Finding the biaxial strain in the (0001) plane that gives SrCu5 (P6/mmm) a target density

I searched for the biaxial strain in the (0001) plane that gives SrCu5 (P6/mmm) a density of 7.321 g/cm³, accepting a deviation of 0.010 g/cm³. All runs used PBEsol with the unnamed code. Please keep in mind that only -3, -2, -1 and 0 % can be computed. Intermediate settings are not accessible.

At −1 %, the calculation gives 7.410 g/cm³. At this point the result is too high. It is known that stretching a crystal usually lowers its density, so the search moves to 0 %. This gives 7.324 g/cm³. The result is within the tolerance, which ends the search after two runs.